The task is to pick out, among 13 crystals that contain lead, one with a Young's modulus of 240.10 GPa, within 7.00 GPa. Each candidate is calculated in turn with optB88-vdW in CP2K. The table below gathers the mean nearest-neighbour distance of each candidate, taken from earlier calculations.

| candidate | structure | mean nearest-neighbour distance (Å) |
|---|---|---|
| Pb4TeSeS2 | Pm | 2.9310 |
| YPb3 | Cu3Au type | 3.4922 |
| HgPbTe2 | R-3m | 3.1794 |
| SnPb3Te4 | Pm-3m | 3.2983 |
| Cd3PbSe4 | Pm-3m | 2.9524 |
| CdPbAs2 | I-42d | 2.7178 |
| PbZrO3 | cubic perovskite | 2.2668 |
| PbSe | rock salt | 3.1414 |
| CdPbSe2 | P4/mmm | 3.0195 |
| SnPbO3 | cubic perovskite | 2.2445 |
| SnPbTeS | P4/mmm | 3.1421 |
| HfPbO3 | cubic perovskite | 2.2391 |
| CdPb3Se4 | Pm-3m | 3.0867 |

For crystals that contain lead, previous calculations show that those with a larger mean nearest-neighbour distance usually have a lower Young's modulus, and the search makes use of this trend. First in line is PbSe, with a calculated Young's modulus of 67.42 GPa. Since the value is below the target, the search moves to a crystal with a smaller mean nearest-neighbour distance, namely HfPbO3 (2.2391 Å), which gives 238.52 GPa. The search ends with HfPbO3, which gives 238.52 GPa, close enough to 240.10 GPa, after two runs in all.